**Tuning the in-plane stress of In3Au2PdSn6 (Cm) through the biaxial strain in the (100) plane**

For In3Au2PdSn6 (Cm), we look for the biaxial strain in the (100) plane that brings the in-plane stress to 0.417 GPa, allowing a deviation of 0.090 GPa, and we do so by running PET-OMAD-S calculations in UPET 0.3.1. The calculations, however, can be carried out only at -1.5, -0.75, +0.75 and +1.5 %, so any answer has to come from among these settings.

We begin at -0.75 %, where the calculation yields -0.451 GPa.
We know that more stretching needs more tensile stress. With the current value too low, this points us toward +0.75 %, and the run there gives 0.422 GPa.
The result therefore lies close enough to the target of 0.417 GPa, and we stop after two runs.